# Matching a target volume per atom within crystals of space group P3m1

Aim: find which of 12 crystals of space group P3m1 has a volume per atom of 22.20 Å³, within 0.60 Å³. The volume per atom is calculated with HSE06 in the unnamed plane-wave code, one candidate at a time.

Known mean atomic mass of the candidates:

```json
[
  {"candidate": "LaZnAuBi2", "mean atomic mass (u)": 163.84},
  {"candidate": "SiGe", "mean atomic mass (u)": 50.36},
  {"candidate": "MgZnO2", "mean atomic mass (u)": 30.42},
  {"candidate": "SiC", "mean atomic mass (u)": 20.05},
  {"candidate": "Ge3Pb2C", "mean atomic mass (u)": 107.38},
  {"candidate": "Zn8SO7", "mean atomic mass (u)": 41.69},
  {"candidate": "MgVN2", "mean atomic mass (u)": 25.82},
  {"candidate": "CuAuPdSn2", "mean atomic mass (u)": 120.87},
  {"candidate": "NiAuPdSn", "mean atomic mass (u)": 120.20},
  {"candidate": "AlIn3As3N", "mean atomic mass (u)": 76.28},
  {"candidate": "ZrTaNb2N4", "mean atomic mass (u)": 64.25},
  {"candidate": "Ge3Sn2C", "mean atomic mass (u)": 77.89}
]
```

The choice uses a trend seen before in crystals of space group P3m1. Crystals of this kind with a higher mean atomic mass mostly have a larger volume per atom.

The first candidate, MgZnO2, gives 11.87 Å³.

Below the target. Next candidate: Ge3Pb2C, with a higher mean atomic mass of 107.38 u. Result: 24.20 Å³.

A straight line through the last two results puts the target at a mean atomic mass of about 94.90 u. Of the candidates left, Ge3Sn2C comes nearest with 77.89 u, and it gives 22.35 Å³.

This is the crystal we were looking for. No further candidate is needed.